# Search for a target formation energy among crystals of space group C2

Among 11 crystals of space group C2, the one with a formation energy of −2.175 eV/atom, within 0.090 eV/atom, is sought. Candidates are calculated one after another with PBEsol, using the unnamed plane-wave code. Earlier calculations give the following values of mean nearest-neighbour distance for the candidates.

| candidate | mean nearest-neighbour distance (Å) |
|---|---|
| Mg6TeS5 | 2.472 |
| Ga2CuAgTe2S2 | 2.404 |
| GaPSe2S2 | 2.154 |
| Al2Ga4P5N | 2.191 |
| Li4ZrCO6 | 1.692 |
| Ni5PdC2 | 1.882 |
| TiMoN | 2.043 |
| ZnSi2SnO7 | 1.702 |
| ZnSi2GeO7 | 1.681 |
| Al2GaIn2Sb4As | 2.643 |
| AlPSe2S2 | 2.152 |

Earlier results for crystals of space group C2 show that a larger mean nearest-neighbour distance mostly goes with a higher formation energy. This tendency guided the choice of candidates.

The search begins with Al2GaIn2Sb4As, which gives −0.117 eV/atom.

The value exceeds the target. The next candidate therefore has a smaller mean nearest-neighbour distance: Ni5PdC2, at 1.882 Å, which gives 0.060 eV/atom.

The result for Ni5PdC2 moved away from the target, contrary to the rule of thumb, so the mean nearest-neighbour distance does not alone determine the outcome. The search continues. Since the result is too high, ZnSi2GeO7 is chosen next for its smaller mean nearest-neighbour distance of 1.681 Å. Its calculated value is −2.253 eV/atom.

Its value lies within the tolerance, and it is thus the crystal sought.